Which pressure gives ZrH (P4_2/mmc) the wanted lattice parameter c

To find the pressure that gives ZrH (P4_2/mmc) a lattice parameter c of 4.9199 Å within 0.0050 Å, I ran PET-OMat-S calculations in UPET 0.3.1. The setup allows runs at 0, 3, 6 and 12 GPa and at no other settings.

At 0 GPa, the first run gives 4.9461 Å. The value so far is too high. Since pressure usually shortens the lattice parameters, the next run was 3 GPa, which gave 4.9172 Å. That is within the tolerance of the target, so the search ends here.